The question is which of 14 crystals that contain aluminium has a minimum direct gap of 5.7 eV, within 0.1 eV. I calculated the minimum direct gap one candidate at a time with optB88-vdW in CP2K. I took the crystal structures from an earlier relaxation with PBE and did not relax them again.

These are the candidates and their mean atomic mass, which I already had.

<table>
<tr><th>candidate</th><th>mean atomic mass (u)</th></tr>
<tr><td>AlGa4As5 (R3m)</td><td>68.05</td></tr>
<tr><td>ScAlGaInS6 (R3)</td><td>44.88</td></tr>
<tr><td>Al4InBN6 (P3m1)</td><td>26.47</td></tr>
<tr><td>AlGaIn2N4 (Pmm2)</td><td>47.80</td></tr>
<tr><td>InAlN2 (R3m)</td><td>42.45</td></tr>
<tr><td>LuAlCdC2 (P-4m2)</td><td>67.68</td></tr>
<tr><td>Sc4AlInN6 (Pmmn)</td><td>33.81</td></tr>
<tr><td>LuAlHgC2 (P-4m2)</td><td>85.31</td></tr>
<tr><td>Al2GaBN4 (Pm)</td><td>23.82</td></tr>
<tr><td>Al2GaInO6 (R3)</td><td>33.45</td></tr>
<tr><td>AlB4Sb5 (Imm2)</td><td>67.90</td></tr>
<tr><td>AlPO4 (P3_121)</td><td>20.33</td></tr>
<tr><td>YSc2Al2N5 (R-3m)</td><td>30.28</td></tr>
<tr><td>YAl2BN4 (Pm)</td><td>26.21</td></tr>
</table>

I chose the next candidate using a trend from earlier results: for crystals that contain aluminium, a higher mean atomic mass mostly means a smaller minimum direct gap.

I began with LuAlHgC2. Its minimum direct gap comes out at 0.9 eV. The value is too low, so AlPO4 is tried next for its lower mean atomic mass of 20.33 u. It gives 5.7 eV. This crystal is the one I was searching for.